The question is which biaxial strain in the (0001) plane brings the band gap of YGaN2 (P3m1) to 2.106 eV, within 0.009 eV. Each run uses HSE06@PBE in GPAW 26.7.0. The geometries come from an earlier relaxation with PBEsol. The search is limited to runs at -3, -2, -1 and 0 %.

The search starts at 0 % and gets 1.988 eV.

The first run used the extreme setting and gave a value that is too low, so only settings on one side remain. The next is -2 %, which gives 2.108 eV. That is close enough to 2.106 eV, within tolerance, so no further run is made.